We looked for a crystal with a minimum direct gap of 2.82 eV, within 0.20 eV, among 11 crystals of space group R-3m that contain fluorine. Each candidate was calculated in turn with PBE in Elk. The calculations started from structures that had already been relaxed with PBEsol.

For every candidate, the mean atomic mass had been known beforehand. The values are given below.

| candidate | mean atomic mass (u) |
|---|---|
| BaCdF4 | 54 |
| NaScF4 | 24 |
| NaYF4 | 31 |
| RbIF2 | 63 |
| NaHF2 | 15 |
| BaCaF4 | 42 |
| CsYF4 | 50 |
| AgHF2 | 37 |
| NaInF4 | 36 |
| KYF4 | 34 |
| CsIF2 | 74 |

Among crystals of space group R-3m that contain fluorine, a higher mean atomic mass had mostly gone with a smaller minimum direct gap in earlier results. The choice of candidates followed this trend.

1. Starting with NaInF4, the calculation gave 4.54 eV.
2. As the value was above the target, CsYF4 was calculated next, having a higher mean atomic mass, 50 u. It gave 7.34 eV.
3. Against expectation, the result for CsYF4 lay further from the target, showing that the mean atomic mass was not all that counted. Further candidates followed. Since the result was too high, the search moved to CsIF2, a crystal with a higher mean atomic mass of 74 u. Its value was 2.73 eV.

The crystal CsIF2 met the target with 2.73 eV, after three runs.